At which strain along [110] under uniaxial stress does the band gap of WO3 (P-42_1m) come to 1.34 eV, within 0.01 eV? The search answers this with PBEsol calculations in Quantum ESPRESSO. Calculations are available only at 0, +0.5, +1 and +1.5 %.

At 0 %, the first run gives 1.19 eV. The first run used an extreme setting. Its value was too low. Only settings on one side remain. The next run uses +0.5 %. It gives 1.24 eV. The last two runs define a straight line. It meets the target at about +1.50 %. The next run is at +1.5 %, the nearest available setting, and gives 1.34 eV. The result matches the target of 1.34 eV within the tolerance. No further run is needed.